It was to be determined at which biaxial strain in the (001) plane the mean nearest-neighbour distance of Na2Te (antifluorite) comes to 3.131 Å within 0.001 Å. Calculations were performed with SIESTA 5.4.2 at the WC level. Calculations can be performed only at the following settings: -2.4, -1.6, -0.8 and 0 %.

A first calculation was made at 0 %, yielding 3.151 Å. A value that is too high has been obtained up to this point. Since stretching a crystal usually moves its atoms apart, the setting -1.6 % is selected next, and the result is 3.131 Å. The target of 3.131 Å is thus met within the tolerance, and the search is ended after two runs.